This brief searches 12 crystals that contain sulfur for a density of 2.2 g/cm³ within 0.2 g/cm³. Candidates are calculated one by one with LDA in ABINIT 10.8.3. Known values of mean atomic mass for all candidates are as follows.

<table>
<tr><th>candidate</th><th>mean atomic mass (u)</th></tr>
<tr><td>HgS (zinc blende)</td><td>116.33</td></tr>
<tr><td>SnS (Pnma)</td><td>75.38</td></tr>
<tr><td>SnS2 (CdI2 type)</td><td>60.94</td></tr>
<tr><td>HgS (P3_221)</td><td>116.33</td></tr>
<tr><td>HfS3 (P2_1/m)</td><td>68.67</td></tr>
<tr><td>MoS2 (R3m)</td><td>53.36</td></tr>
<tr><td>TbS (rock salt)</td><td>95.50</td></tr>
<tr><td>MoS2 (P-3m1)</td><td>53.36</td></tr>
<tr><td>YS (rock salt)</td><td>60.48</td></tr>
<tr><td>ZrS2 (CdI2 type)</td><td>51.78</td></tr>
<tr><td>SiS2 (Ibam)</td><td>30.74</td></tr>
<tr><td>PtS (P4_2/mmc)</td><td>113.57</td></tr>
</table>

Earlier results for crystals that contain sulfur show that those with a higher mean atomic mass mostly have a higher density, which guides the choice.

Starting with SnS, the calculated density is 5.5 g/cm³. Too high, so the search moves to a lower mean atomic mass and takes SiS2, with 30.74 u. The result is 2.2 g/cm³. The result is close enough to the target, and the search among crystals stops here.